### A wanted work function among films with (11-20) faces that contain lanthanum

The question is which of 11 films with (11-20) faces that contain lanthanum comes within 0.06 eV of a work function of 2.38 eV. Calculations with PBEsol in Quantum ESPRESSO check one candidate at a time. Earlier calculations give the mean nearest-neighbour distance of each candidate:

| candidate | crystal structure | film | mean nearest-neighbour distance (Å) |
|---|---|---|---|
| Sr2CaLa3(11-20) | – | 12 Å, Ca at the surface | 3.5154 |
| BaSr2La3(11-20) | – | 12 Å, Ba at the surface | 3.5882 |
| LaCu2(11-20) | P6/mmm | 8.5 Å | 2.6241 |
| SrLa(11-20) | WC type | 11.6 Å | 3.5166 |
| La2CuAgSi2(11-20) | P-6m2 | 6.4 Å | 2.6092 |
| LaNi2Si(11-20) | R-3m | 4.0 Å | 2.4064 |
| NaSr2La3(11-20) | – | 12 Å, Na at the surface | 3.4359 |
| LaCuO3(11-20) | R-3c | 8.2 Å | 1.9724 |
| LaHg2(11-20) | P6/mmm | 12.5 Å | 3.0334 |
| LaRu3SiSb(11-20) | P-6m2 | 8.6 Å | 2.5740 |
| LaY(11-20) | WC type | 5.4 Å | 3.4136 |

Among films with (11-20) faces that contain lanthanum, earlier results show that a larger mean nearest-neighbour distance mostly goes with a smaller work function. This guides the choice.

The first calculation treats LaY(11-20) and yields 2.90 eV. That is too high, so the next candidate has a larger mean nearest-neighbour distance: BaSr2La3(11-20), at 3.5882 Å. It gives 2.35 eV. The value falls within the tolerance, which makes this the crystal the search looks for.